### Finding the strain along [110] under uniaxial stress that gives VAl3 (I4/mmm) a chosen maximum zone-centre phonon frequency without LO shift

We want the strain along [110] under uniaxial stress at which VAl3 (I4/mmm) has a maximum zone-centre phonon frequency without LO shift of 405.5 cm⁻¹, with a tolerance of 2.0 cm⁻¹. Each run is a PBEsol calculation in the unnamed code. Runs can be done at -2.4, -1.6, -0.8 and 0 %, and at no other setting.

Run 1 is at 0 % and gives 391.6 cm⁻¹. The result of the first run, made at the edge of the range of settings, was below the target. This leaves settings on one side only. Of these, -0.8 % is run next, with the result 405.6 cm⁻¹. The value is close enough to the target of 405.5 cm⁻¹, so no further run is needed. Interpolated between the runs, the setting that gives exactly 405.5 cm⁻¹ is about -0.794 %.